We searched for the pressure that gave Ru2SiGe (P2_1) a volume per atom of 13.249 Å³, within 0.020 Å³. The calculations used PET-OMAD-S in UPET 0.3.1. The answer had to come from runs at 0, 1.5, 3 and 4.5 GPa. Those were the only settings allowed.

At 0 GPa, the first run gave 13.460 Å³. The current value was too high. The next step followed from the fact that pressure lowers the volume per atom. We chose 1.5 GPa. It gave 13.354 Å³.

We drew a straight line through the last two results. It hit the target near 3.0 GPa. We ran the closest setting, 3 GPa, and got 13.251 Å³. The result was close enough to the target of 13.249 Å³. The search ended after three runs.